### Selecting among crystals that contain gallium a crystal with a prescribed minimum direct gap

Using B3LYP in PySCF, the minimum direct gap is calculated for one candidate after another, in order to find which of 16 crystals that contain gallium reaches 5.17 eV within 0.10 eV. The crystal structures had been relaxed with PBEsol before these calculations.

The following table gives the mean atomic mass of all candidates, as known beforehand.

```
candidate     structure  mean atomic mass (u)
Ga3SbAsP           P3m1                 72.80
GaSb           wurtzite                 95.74
NbGaO4            P-4m2                 37.77
AlGaIn2Sb4        P-42m                101.67
AlGa2N3            P3m1                 34.74
AlGa2P3            P3m1                 43.23
GaInN2            P-4m2                 53.14
GaAlSb2            P3m1                 85.06
ScAl2GaN4         P-42m                 28.08
GaAs           wurtzite                 72.32
AlGaIn2N4         P-42m                 47.80
AlGaIn2As4        P-42m                 78.25
GaP         zinc blende                 50.35
GaAlP2            P-4m2                 39.66
GaN         zinc blende                 41.87
Ga2InP3            P3m1                 57.86
```

The choice is guided by earlier results for crystals that contain gallium: where the mean atomic mass is higher, the minimum direct gap mostly takes a smaller value.

The first crystal calculated is GaN, with a result of 3.27 eV. Since the value is too low, a candidate with a lower mean atomic mass is chosen, namely AlGa2N3 (34.74 u). The calculation gives 3.98 eV. As the value falls short of the target, the next candidate should have a lower mean atomic mass. This is ScAl2GaN4, at 28.08 u, which gives 5.23 eV. The search is thus complete: this crystal meets the requirement within the tolerance.